Target: a lattice parameter a of 5.33 Å for NiSi2 (fluorite), within 0.01 Å, to be reached by adjusting the pressure. Runs use PBEsol in VASP. We can run at 0, 3, 6 and 9 GPa, nothing in between.

A first calculation at 9 GPa yields 5.30 Å. Next run: 3 GPa, chosen because the value is too low and pressure usually shortens the lattice parameters. It gives 5.36 Å.

By a straight line through the last two points, the target lies at about 6.0 GPa. The run at 6 GPa, the closest setting available, gives 5.33 Å. Target reached within the tolerance after three runs, so no further runs are needed.